### Search over thickness of a film with (11-20) faces for a chosen work function of NbWCN (P3m1)

Question: at which thickness of a film with (11-20) faces does the work function of NbWCN (P3m1) reach 4.160 eV, within 0.010 eV? I answer it with r2SCAN calculations in VASP. The settings available to me are 4.4, 5.8, 7.3 and 8.7 Å, and no others.

Starting point: 7.3 Å, giving 4.389 eV. Too high, and the direction is unknown after one run. Second run at 4.4 Å: 4.165 eV. Close enough to 4.160 eV. I stop the search after two runs.